Task: among 13 sheets that contain tungsten, find one whose energy above the bulk is 0.589 J/m², within 0.003 J/m². The energy above the bulk comes from PET-OMAD-S+D3(BJ) calculations in UPET, done one at a time.

For each candidate, the mean nearest-neighbour distance is already known from previous calculations. The table lists these values.

\begin{tabular}{lrr}
\hline
candidate & form & mean nearest-neighbour distance (Å) \\
\hline
W2SeS3 & 4 layers & 2.408 \\
W2TeS3 & 2 layers & 2.442 \\
W2Mo2SeS7 & single layer & 2.395 \\
W3SeS5 & single layer & 2.405 \\
WSeS & 5 layers & 2.431 \\
WMoTeSe3 & 2 layers & 2.540 \\
W5Se4S6 & single layer & 2.421 \\
WPBr & single layer & 2.480 \\
WMoSe2S2 & 3 layers & 2.422 \\
WO2 & single layer & 2.033 \\
W2MoTeS5 & 2 layers & 2.418 \\
WMoSe4 & 3 layers & 2.506 \\
W2Se3S & 2 layers & 2.451 \\
\hline
\end{tabular}

Earlier results for sheets that contain tungsten show that those with a larger mean nearest-neighbour distance mostly have a higher energy above the bulk. This guides the choice of the next candidate.

1. The search starts with WPBr, which gives 1.009 J/m².
2. That is too high, so the next candidate has a smaller mean nearest-neighbour distance: WO2, with 2.033 Å. It gives 0.588 J/m².

This crystal meets the target, which ends the search after two runs.